### Which of the crystals of space group P6_3/mmc that contain oxygen has the wanted density?

Here the question was which of 12 crystals of space group P6_3/mmc that contain oxygen reaches a density of 5.10 g/cm³, to within 0.20 g/cm³. The candidates were done one after another with r2SCAN+D3(BJ)-ATM in the unnamed plane-wave code. The mean atomic mass of every candidate was known beforehand. Here it is:

| candidate | mean atomic mass (u) |
|---|---|
| AlCuO2 | 31 |
| CuScO2 | 35 |
| RbScO2 | 41 |
| WO2 | 72 |
| ScAuO2 | 68 |
| NbO2 | 42 |
| LiNbO2 | 33 |
| Ga2O3 | 37 |
| YCuO2 | 46 |
| LiScO2 | 21 |
| LaCuO2 | 59 |
| TaO2 | 71 |

Earlier results for crystals of space group P6_3/mmc that contain oxygen show that those with a higher mean atomic mass mostly have a higher density. That gives a sensible way to choose which candidate to try.

The search begins with Ga2O3. Its density is 6.14 g/cm³. The value is too high. Going to a lower mean atomic mass leads to AlCuO2 at 31 u, which gives 5.18 g/cm³. This crystal is the answer, since its result is within the tolerance of the target.